### On the pressure required for a given density of LaFeAsO (P4/nmm)

For LaFeAsO (P4/nmm), the pressure is sought at which the density comes to 6.980 g/cm³, within 0.050 g/cm³. Each run is a calculation with r2SCAN in GPAW. The set of settings at which calculations were possible is limited to 0, 4, 8 and 16 GPa.

The first calculation, at 0 GPa, gives 6.868 g/cm³. The search has so far produced a value that is too low. As pressure raises the density, the next run is made at 4 GPa, which returns 7.125 g/cm³. Between the adjacent settings 0 GPa and 4 GPa the result passes the target of 6.980 g/cm³, but neither lies within the tolerance. The nearest result is that of 0 GPa, namely 6.868 g/cm³. By linear interpolation, the target would be reached at about 1.7 GPa.